Among 8 crystals that contain titanium, we look for one whose mean nearest-neighbour distance equals 2.49 Å to within 0.02 Å. The mean nearest-neighbour distance is calculated with LDA in CP2K, one candidate after another. For each candidate the mean atomic mass is already known, as the following table shows.

```
candidate   structure  mean atomic mass (u)
Ti5NiSi2B        Amm2                 40.56
Mg2TiSnO6          R3                 31.12
LaTiSnO6          I-4                 44.61
TiSnS4           Imma                 49.14
TiVSiGe            Pm                 49.88
ZrTiCo2Sb2      P-4m2                 83.41
ZrTiC2         P4/mmm                 40.78
TiVCN          P4/mmm                 31.21
```

Among crystals that contain titanium, a higher mean atomic mass has mostly gone together with a larger mean nearest-neighbour distance in earlier results. We use this trend to decide which candidate to try next.

The first candidate is TiVCN, and the calculation gives a mean nearest-neighbour distance of 2.05 Å. Since the value is too low, the search turns to a higher mean atomic mass, choosing TiVSiGe (49.88 u). It gives 2.49 Å. That falls within the tolerance, so the search ends here with this crystal after two runs.